**Lattice parameter a of MgZr2Hf (Pmm2) as a function of pressure**

Below, the pressure is varied for MgZr2Hf (Pmm2) until its lattice parameter a lies within 0.01 Å of 3.14 Å. The calculations were done in UPET with PET-MAD-S 1.6. Keep in mind that runs exist for 0, 2, 4, 6 and 8 GPa only.

At 0 GPa, the first run gives 3.16 Å. The value so far is too high. Since pressure usually shortens the lattice parameters, the next run moves to 2 GPa, which gives 3.14 Å. This is within the tolerance, so the search stops here.